For Ge4SnTe5 (I4/mmm), the lattice parameter c depends on the pressure. Using PBEsol in CP2K, we search for the pressure that gives 29.69 Å, within 0.05 Å. Consider only 0, 2, 4 and 6 GPa, since runs at any other setting are not possible here.

The first run, at 0 GPa, gives 30.37 Å. The value so far is too high. Since pressure usually shortens the lattice parameters, the next setting is 2 GPa. It gives 30.00 Å. The line through the two most recent results meets the target at roughly 3.7 GPa. Rounded to an available setting, this is 4 GPa, giving 29.67 Å. The tolerance is satisfied, and the search is complete.